We searched for the biaxial strain in the (001) plane at which Ga2O3 (Pbcn) had a band gap of 3.595 eV, allowing a deviation of 0.040 eV. All runs used HSE06@PBE in GPAW. The structures used here came from an earlier relaxation with PBEsol. We could only run calculations at -2.4, -1.2, 0, +1.2 and +2.4 %, so we limited the search to these settings.

We started at 0 % and got 4.145 eV.
The result was too high. With only one point we could not know which way to go, so a second run at +2.4 % followed. It gave 3.592 eV.
That result fell within the tolerance of the target, and we ended the search after two runs.
Between the runs, an interpolation gave about +2.39 % as the setting for exactly 3.595 eV.